This search looked for a crystal among 11 crystals that contain magnesium whose minimum direct gap was 5.508 eV to within 0.200 eV. Each candidate was calculated separately with PBE+D3 in Quantum ESPRESSO 7.5.

For each candidate, mean nearest-neighbour distance was available from earlier calculations and is shown here.

| candidate | structure | mean nearest-neighbour distance (Å) |
|---|---|---|
| MgCl2 | R-3m | 2.51 |
| MgBr2 | CdI2 type | 2.69 |
| MgSnO2 | P4mm | 2.06 |
| Mg3P2 | Pn-3m | 2.58 |
| MgZnCdS3 | P3m1 | 2.41 |
| MgCO3 | R-3c | 1.46 |
| MgZnCdTe3 | P3m1 | 2.73 |
| Mg3ZnO4 | P4/mmm | 2.11 |
| MgZnTe2 | P-4m2 | 2.69 |
| MgIn2O4 | spinel | 2.08 |
| MgZnO2 | P3m1 | 1.98 |

Earlier results for crystals that contain magnesium showed that those with a larger mean nearest-neighbour distance mostly had a smaller minimum direct gap. This guided the choice of candidates. Starting with MgZnCdS3, the result was 1.761 eV. The value was too low. The search moved to a smaller mean nearest-neighbour distance with MgCO3 (1.46 Å), which gave 5.672 eV. With a result within the tolerance around the target of 5.508 eV, this crystal was taken as the match after two runs.